The task: find the pressure at which TaSi5Ge6 (P-4m2) has a lattice parameter c of 16.95 Å, to within 0.01 Å. Each run is a PBEsol calculation in Quantum ESPRESSO. The choice is limited to 0, 2, 4 and 6 GPa, the only settings at which runs can be made.

Start with 0 GPa: the result is 17.14 Å. Because pressure usually shortens the lattice parameters, a value that is too high points to 2 GPa. That run gives 17.04 Å. A linear estimate from the last two runs points to about 3.8 GPa, so we run at 4 GPa, the closest setting, and get 16.95 Å. This is within the tolerance, so the search stops here.